Selecting from crystals that contain fluorine by maximum zone-centre phonon frequency without LO shift

The task is to find, among 11 crystals that contain fluorine, a crystal whose maximum zone-centre phonon frequency without LO shift is 345.83 cm⁻¹, with a tolerance of 20.00 cm⁻¹. Each candidate is calculated in turn using PBEsol in the unnamed plane-wave code.

Each candidate's mean nearest-neighbour distance, known from earlier work of this kind, is given in the table that follows.

| candidate | structure | mean nearest-neighbour distance (Å) |
|---|---|---|
| CsAs4F13 | I-4 | 1.876 |
| K2Na3F5 | I4/mmm | 2.324 |
| Sr2MnInO5F | Pmmm | 2.077 |
| ZnTlF3 | cubic perovskite | 2.228 |
| HfNF | half-Heusler | 2.220 |
| RbPF6 | R-3 | 1.798 |
| La2SeNF | C2/m | 2.515 |
| Ag2ClF | P4/mmm | 2.505 |
| YInF6 | P4/mmm | 2.098 |
| Cs2LiGaH4F2 | C2/m | 2.047 |
| SrMg2F6 | P-3m1 | 2.112 |

Within crystals that contain fluorine, earlier calculations suggest that a larger mean nearest-neighbour distance usually comes with a lower maximum zone-centre phonon frequency without LO shift. That tendency guides which candidate is tried next. First, SrMg2F6 is calculated, giving 481.28 cm⁻¹. That is too high, so the next candidate is a crystal with a larger mean nearest-neighbour distance: ZnTlF3, whose mean nearest-neighbour distance is 2.228 Å. It gives 355.92 cm⁻¹. This is the crystal that was sought, so the search stops after two runs.